### Matching a wanted effective electron mass within a set of crystals that contain lithium

We looked for a crystal with an effective electron mass of 0.465 mₑ, within 0.010 mₑ, among 13 crystals that contain lithium. Each candidate was calculated in turn with PBE in GPAW 26.7.0. The table below lists the minimum direct gap of the candidates, taken from earlier calculations.

| candidate | minimum direct gap (eV) |
|---|---|
| Li3SI (R3) | 3.552 |
| Na3Li2Cl5 (C2/m) | 5.322 |
| LiGaTe2 (I-42d) | 1.626 |
| Na2LiGa3Se3S3 (P31m) | 1.322 |
| Li3P (P6/mmm) | 1.525 |
| Li3As (P6_3/mmc) | 1.724 |
| Na3Li3P2 (P3m1) | 1.101 |
| SrLi2PbH6 (P4/mmm) | 2.355 |
| Li3AgB4C4 (P2/m) | 0.770 |
| LiGaS2 (P3m1) | 0.535 |
| KLiS2 (P3m1) | 1.179 |
| LiCl (rock salt) | 6.284 |
| LiHS (Pmc2_1) | 3.584 |

Earlier results for crystals that contain lithium had shown that those with a larger minimum direct gap mostly had a larger effective electron mass, and this guided the choice. The search began with Na3Li2Cl5, which gave 0.427 mₑ. Too low a value led to LiCl, whose minimum direct gap of 6.284 eV was larger. The calculation gave 0.469 mₑ. It was thus the crystal that had been looked for, with a result matching the target of 0.465 mₑ.